The task is to find the biaxial strain in the (100) plane that brings the volume per atom of TiSn3Se8 (P2/m) to 24.49 Å³, within 0.02 Å³. Each run is a calculation with PBE+D3(BJ) in VASP. The allowed settings are 0, +0.75, +1.5 and +2.25 %, and no others.

Start with a run at 0 %. This gives 24.34 Å³. Physics helps here: stretching a crystal usually gives it more volume. The current value is too low. So we move to +0.75 %. Its result is 24.48 Å³. The value matches the target within the tolerance. The search is complete after two runs.